Goal: a mean nearest-neighbour distance of 1.980 Å (within 0.006 Å) for HfB2 (P6/mmm), to be reached by adjusting the share of Hf replaced by V. All runs used PBEsol in VASP. The runs were limited to 0, 33.3, 66.7 and 100 %. No other settings were possible.

A first calculation at 100 % gave 1.908 Å. The result of the first run, made at an end of the range of settings, was too low. That left only the settings on one side. 33.3 % was tried next and gave 1.980 Å. The search ended here, since the result was inside the tolerance. Total: two runs.